### Biaxial strain in the (100) plane as a control on the density of SiSn3 (P-4m2)

We ask at which biaxial strain in the (100) plane the density of SiSn3 (P-4m2) reaches 5.26 g/cm³, within 0.01 g/cm³, and answer with PBE calculations in Quantum ESPRESSO 7.5. We restrict the search to -4.5, -3, -1.5 and 0 %, since these are the only settings at which a run is possible.

Our first setting is -3 %. It gives 5.15 g/cm³. The value so far is too low. Since stretching a crystal usually lowers its density, we move to -4.5 %, which gives 5.25 g/cm³. The result matches 5.26 g/cm³ within the tolerance, which ends the search.